At what strain along [100] under uniaxial stress does BaSrGa8 (C2/m) have a volume per atom of 22.80 Å³, to within 0.02 Å³? I find out with calculations in GPAW 26.7.0, using PBE. The available settings are limited to -2, -1, 0, +1 and +2 %. No other settings can be run.

A first calculation at 0 % yields 22.73 Å³. So far the result is too low. It is known that stretching a crystal usually gives it more volume. This points me to +1 %, and that run gives 22.80 Å³. This is within the tolerance, so I stop here.